Which of 13 crystals that contain zirconium has a bulk modulus of 33.73 GPa, within 0.70 GPa? The bulk modulus is calculated for one candidate at a time. The calculations use PBE+D3(BJ) in VASP. The volume per atom of every candidate is known from earlier calculations. Here they are.

| candidate | structure | volume per atom (Å³) |
|---|---|---|
| Zr3HfSe6S2 | Pm | 23.73 |
| ZrHfSe3S | Pm | 23.71 |
| Zr2HfSe6 | P-31m | 24.31 |
| ZrHf2Se6 | P-31m | 24.25 |
| ZrTiSe4 | P-3m1 | 22.34 |
| Zr2Se3S | P3m1 | 23.73 |
| ZrMoS4 | P-6m2 | 19.32 |
| ZrHfSn2Se4S4 | C2/m | 23.61 |
| ZrGeTe | P4/nmm | 21.12 |
| ZrTeSe | P-6m2 | 26.67 |
| ZrPtSe2S2 | Pm | 20.91 |
| ZrHf3Se8 | P-3m1 | 24.26 |
| ZrTe2 | CdI2 type | 28.36 |

Earlier results cover crystals that contain zirconium. In them, the bulk modulus is mostly lower where the volume per atom is larger. This helps decide which candidate to try.

1. The search begins with ZrHf2Se6. The bulk modulus is 36.88 GPa.
2. That is too high. So the next crystal should have a larger volume per atom. The choice is Zr2HfSe6, with a volume per atom of 24.31 Å³. It gives 36.84 GPa.
3. Too high. The next candidate needs a larger volume per atom. That is ZrTeSe, at 26.67 Å³. Its result is 35.07 GPa.
4. The value is too high. The next crystal, ZrTe2, has a larger volume per atom: 28.36 Å³. It gives 33.82 GPa.

The search ends here. This crystal is the one sought.